### Finding a crystal with a set density among crystals of the CsCl type

Aim: among 15 crystals of the CsCl type, find one with a density of 9.6 g/cm³ (tolerance 0.3 g/cm³). Each candidate is calculated in turn with AM05, using SIESTA.

The table gives the mean atomic mass of every candidate, already known before the search.

| candidate | mean atomic mass (u) |
|---|---|
| LiMg | 16 |
| AgRu | 104 |
| ScAl | 36 |
| FeCo | 57 |
| CsI | 130 |
| ScCu | 54 |
| MgAu | 111 |
| ScAg | 76 |
| SrTl | 146 |
| NiPt | 127 |
| CdAg | 110 |
| NbMo | 94 |
| InCu | 89 |
| ScAu | 121 |
| ScRu | 73 |

For crystals of the CsCl type, a higher mean atomic mass has mostly gone with a higher density in earlier results. This guides the choice here. Began with MgAu and got 10.5 g/cm³. Too high, so next a crystal with a lower mean atomic mass: AgRu (mean atomic mass 104 u), which gives 11.6 g/cm³. This went the wrong way. AgRu does not follow the rule, so there is more to it than the mean atomic mass. Search continues. Result above target. Next candidate InCu, whose mean atomic mass of 89 u is lower. It gives 8.8 g/cm³. Linear estimate from the last two results: target near a mean atomic mass of 93 u. Closest remaining candidate is NbMo (94 u). Result: 9.6 g/cm³. This crystal meets the target of 9.6 g/cm³. Search ended after four runs.